### Locating the biaxial strain in the (100) plane that yields the required volume per atom in Sc3Ga2N5 (I4/mmm)

The volume per atom of Sc3Ga2N5 (I4/mmm) is calculated at several values of biaxial strain in the (100) plane with PET-MAD-S 1.6 in UPET 0.3.1, until it reaches 10.758 Å³ to within 0.030 Å³. The settings open to calculation are limited to 0, +1, +2 and +3 %.

The search begins at 0 %, which gives 10.585 Å³. At this stage the result is too low. It is known that stretching a crystal usually gives it more volume, so the search moved to +2 %, which gave 10.919 Å³. The last two runs, joined by a straight line, reach the target at approximately +1.0 %. The next run is therefore at +1 %, which gives 10.748 Å³. As this is within the tolerance around the target, the search ends.